**Target mean nearest-neighbour distance in crystals of space group R-3m**

The task is to find, among 8 crystals of space group R-3m, one with a mean nearest-neighbour distance of 2.63 Å, within 0.04 Å. Candidates are calculated one by one with PBE+D3 in Quantum ESPRESSO 7.5.

Already known for all candidates is the mean atomic mass, listed here:

```
candidate,mean atomic mass (u)
K2CaC2O6,22
MgCl2,32
Sb2Te3,125
Sb,122
MgZnO2,30
Ag,108
CdCl2,61
Bi2Te3,160
```

Earlier results for crystals of space group R-3m show that a higher mean atomic mass mostly goes with a larger mean nearest-neighbour distance. This guides the choice among these candidates.

First comes MgZnO2. The calculated mean nearest-neighbour distance is 2.12 Å. The result is below the target, so we pick a crystal with a higher mean atomic mass. This is CdCl2, with 61 u. It yields 2.66 Å. This crystal is the one we were looking for. The search ends after two runs.